Aim: to find which of 12 crystals that contain gallium has a band gap of 2.07 eV, within 0.10 eV. The band gap is calculated with LDA in CP2K, one candidate at a time. The structures used here come from an earlier relaxation carried out with r2SCAN. Known mean atomic mass of the candidates:

| candidate | structure | mean atomic mass (u) |
|---|---|---|
| Mn2AlGaIn2 | P4mm | 72.7 |
| Al2Ga3InSb4As2 | C2 | 84.6 |
| Ga5B2N7 | R3m | 33.4 |
| AlGaO3 | R3c | 28.9 |
| AlGaCu2O4 | Imm2 | 36.0 |
| Ga2In2AsN3 | P3m1 | 60.8 |
| Sc3AlGaN5 | Cmcm | 30.2 |
| MgGaInO4 | R3m | 39.0 |
| Ga6As3P2N | P3m1 | 59.9 |
| Ga7Te10 | R32 | 103.8 |
| GaInS3 | C2/m | 56.1 |
| GaIn2Cu3O6 | C2/m | 48.8 |

The choice is guided by earlier results for crystals that contain gallium: in most of them, a higher mean atomic mass is accompanied by a smaller band gap.

1. Candidate 1: Ga6As3P2N. Result: 0.00 eV.
2. This is too low, so a crystal with a lower mean atomic mass is taken next: AlGaO3, with 28.9 u. It gives 3.85 eV.
3. Estimate (straight line through the last two results): mean atomic mass about 43.2 u. Nearest remaining: MgGaInO4 (39.0 u). Result: 2.00 eV.

The result matches the target of 2.07 eV, so this crystal is the one looked for, found after three runs.